**Using biaxial strain in the (100) plane to adjust the density of HfNbV2O8 (C2/m)**

For HfNbV2O8 (C2/m), the density depends on the biaxial strain in the (100) plane. We look for the setting that gives 5.91 g/cm³, within 0.01 g/cm³, using PET-OMat-S in UPET 0.3.1. The available settings are limited to -1.2, 0, +1.2 and +2.4 %. Other settings cannot be computed.

We start at 0 %. The result is 5.99 g/cm³.

Here the result is too high. Since stretching a crystal usually lowers its density, we can tell where to look rather than guess. The next run uses +1.2 %, and it yields 5.93 g/cm³.

The last step went the right way but not far enough. The next run goes further, to +2.4 %, and gives 5.88 g/cm³.

No setting gives a result within the tolerance. The target, 5.91 g/cm³, lies between the results for the neighbours +1.2 % and +2.4 %. The closer of these is +1.2 %, at 5.93 g/cm³. If we interpolate linearly, the target would be reached at about +1.7 %.